This section looks among 11 crystals that contain strontium for one whose effective hole mass lies within 0.1 mₑ of 1.8 mₑ. Each candidate was calculated in turn with GLLB-SC in GPAW. Before these calculations, I relaxed the crystal structures with PBE.

For each candidate, the minimum direct gap was already available from earlier calculations. These values are as follows.

```
candidate	minimum direct gap (eV)
BaSrMg4As4 (P-3m1)	2.797
BaSrMg4Bi4 (P-3m1)	1.317
Ba3SrO4 (Pm-3m)	4.888
SrPbPI (Pmm2)	1.857
Sr2IBrCl2 (R3m)	7.677
BaSrMg4Sb4 (P-3m1)	2.525
Sr3CdF8 (Pm-3m)	8.930
BaSr3F8 (Pm-3m)	12.315
Sr3SiSe (P3m1)	1.786
Na2SrSnO4 (P-6m2)	2.455
BaSrMg4P4 (P-3m1)	2.989
```

For crystals that contain strontium, earlier results indicate that the effective hole mass is mostly larger where the minimum direct gap is larger. I chose the candidates accordingly. A first calculation for Sr3CdF8 gave 3.8 mₑ. To bring the value down, I chose BaSrMg4As4, whose minimum direct gap is smaller at 2.797 eV. Its result was 0.3 mₑ. From the last two results, a linear estimate pointed to a minimum direct gap of about 5.425 eV. Among the remaining candidates, Ba3SrO4 was closest, with 4.888 eV, and its result was 1.1 mₑ. I estimated the required minimum direct gap at about 6.718 eV with a straight line through the last two points. Sr2IBrCl2, at 7.677 eV, was the closest match left and gave 1.8 mₑ. Its value matches the target of 1.8 mₑ within the tolerance, so this is the crystal I was looking for.